Target: transverse strain of Y2ScAlO6 (R-3) equal to 0.191 %, within 0.020 %. The strain along [0001] under uniaxial stress needed is found from SevenNet-l3i5 calculations in SevenNet. The available settings are limited to -1.6, -0.8, +0.8 and +1.6 %.

At +1.6 %, −0.187 % is obtained. The value so far is too low. Since a crystal that is stretched in one direction usually shrinks across it, the next setting was taken on the side this indicates: +0.8 %, which gave −0.096 %. The last two runs, joined by a straight line, put the target near −1.72 %. At −1.6 %, the nearest available setting, 0.205 % is obtained. This falls within the tolerance, so no further settings were tried.